Searching among crystals of space group P4/mmm for a given density of states near the Fermi level

Which of 14 crystals of space group P4/mmm has a density of states near the Fermi level of 0.26 states/eV per atom, within 0.02 states/eV per atom? We calculate the density of states near the Fermi level for one candidate at a time, using r2SCAN+rVV10 in VASP. These results rest on structures relaxed with r2SCAN, which is another method than the one used here.

We start from what is known. The following table lists the mean atomic mass of each candidate.

```
candidate  mean atomic mass (u)
GaPt6Sb                   170.2
BaSrRu2O6                  52.3
Sr2NbBiO6                  57.3
Ba2TiNbO6                  51.1
TaRuPb2O6                  79.2
LaTiAl2O6                  33.7
NbSnPb2O6                  72.2
La2SnPbO6                  70.0
Ba2ZrTaO6                  64.3
ZrTaPb2O6                  78.3
LaTiSO2                    50.2
LaTiTeO2                   69.3
Nb2AgRu                    98.7
LaTiSeO2                   59.5
```

Among crystals of space group P4/mmm, a higher mean atomic mass has mostly gone with a higher density of states near the Fermi level in earlier results. This helps us decide which candidate to try.

The search opens with LaTiSeO2, whose density of states near the Fermi level turns out to be 0.37 states/eV per atom. Too high. To bring the value down, we move to a lower mean atomic mass. The next candidate is Ba2TiNbO6 with 51.1 u, and it gives 0.21 states/eV per atom. Following the straight line through the last two results leads to a mean atomic mass near 53.7 u. The best match left is BaSrRu2O6, at 52.3 u. Its value is 0.25 states/eV per atom. This is within the tolerance of the target, so this crystal is the one we were looking for.